Sought: the biaxial strain in its plane that brings the band gap of PtSnSe2S2 (single layer) to 0.942 eV, within 0.008 eV. Each run uses PW91 in PySCF. The structures used here had earlier been relaxed with PBE. The choice is limited to 0, +0.8, +1.6 and +2.4 %, since calculations are possible at these settings and at no others.

A first run at 0 % yields 0.881 eV. The first run used the setting at one end of the range, and its result was too low. Only settings on one side remain, so the next run used +1.6 %, which gave 0.967 eV. Drawing a straight line through the last two results puts the target near +1.13 %. The run at +0.8 %, the nearest setting, gives 0.926 eV. The search ends without a match. The target of 0.942 eV lies between the results for +0.8 % and +1.6 %, which are adjacent settings, yet both miss the tolerance. Of the two, +0.8 % comes closest with 0.926 eV. Linear interpolation puts the target near +1.11 %.